Calculations with PET-OMat-S in UPET were used to find the pressure at which the change in volume per atom of Pt2Si (I4/mmm) came to -1.817 %, to within 0.100 %. Runs were available for 2, 4, 6 and 8 GPa, and only for these.

The run at 8 GPa came first and yielded -3.547 %.

The value from the first run was too low. That run had used an extreme setting, so all remaining settings lay on one side of it, and 4 GPa came next, giving -1.862 %. With this the target of -1.817 % was met within the tolerance, and the search stopped.